The task is to find, among 9 crystals of space group P2_1/c, a crystal whose volume per atom is 12.212 Å³, allowing a deviation of 0.200 Å³. We calculate the candidates one after another with r2SCAN in VASP. Before we begin, we collect the known values of mean atomic mass for all candidates in a table.

```
candidate  mean atomic mass (u)
LiBO2                        12
ZrO2                         41
TaNO                         70
Li2SO4                       16
ZrS2                         52
CaCdC2O6                     27
TaAsO                        91
TaPO                         76
LuScAl2O6                    37
```

Earlier results for crystals of space group P2_1/c show that those with a higher mean atomic mass mostly have a larger volume per atom. We use this trend to guide our choice.

A first calculation is made for TaPO. The result is 14.412 Å³. The result exceeds the target. Following the rule of thumb, we move to a lower mean atomic mass and calculate ZrS2, whose mean atomic mass is 52 u. The result is 20.693 Å³. Against our expectation, ZrS2 takes us further from the target. Evidently the mean atomic mass does not determine the result on its own. Since the value is too high, the next candidate should have a lower mean atomic mass. We take LiBO2 (12 u) and find 9.145 Å³. The last two results define a straight line, which reaches the target at a mean atomic mass of approximately 23 u. The remaining candidate nearest to this is CaCdC2O6, with 27 u, and it gives 12.208 Å³. This is the crystal we were looking for, and the search ends here after four runs.